# A crystal with a chosen surface energy, picked from films with (10-10) faces

This entry searches 10 films with (10-10) faces for one with a surface energy of 0.264 J/m², within 0.050 J/m². Candidates are calculated one by one with SevenNet-l3i5 in SevenNet. Earlier calculations give the mean nearest-neighbour distance of each candidate:

| candidate | crystal structure | film | mean nearest-neighbour distance (Å) |
|---|---|---|---|
| CsIBr2(10-10) | R-3m | 14.8 Å | 2.9853 |
| Lu(10-10) | hcp | 9.1 Å | 3.3967 |
| GaAs(10-10) | wurtzite | 13.9 Å | 2.4535 |
| Zr3Te2S(10-10) | R32 | 9.2 Å | 2.7343 |
| TaMoN2(10-10) | P-3m1 | 7.5 Å | 2.0979 |
| ScAl3O6(10-10) | P-3m1 | 10.9 Å | 1.8722 |
| Ti3CN2(10-10) | P-3m1 | 7.8 Å | 1.9816 |
| Zr2InC(10-10) | P6_3/mmc | 11.5 Å | 2.4833 |
| LaYO3(10-10) | R32 | 6.9 Å | 2.2112 |
| AuSn(10-10) | NiAs type | 3.8 Å | 2.8281 |

For films with (10-10) faces, earlier results indicate that the surface energy is mostly lower where the mean nearest-neighbour distance is larger. The search uses this to decide which candidate to try.

First candidate: Zr3Te2S(10-10), with 0.669 J/m². Too high. Next is a crystal with a larger mean nearest-neighbour distance, CsIBr2(10-10) at 2.9853 Å. Result: 0.038 J/m². A straight line through the last two points meets the target near a mean nearest-neighbour distance of 2.8954 Å. Among those left, AuSn(10-10) is nearest with 2.8281 Å. Its result is 0.275 J/m². This is the crystal searched for. The search ends.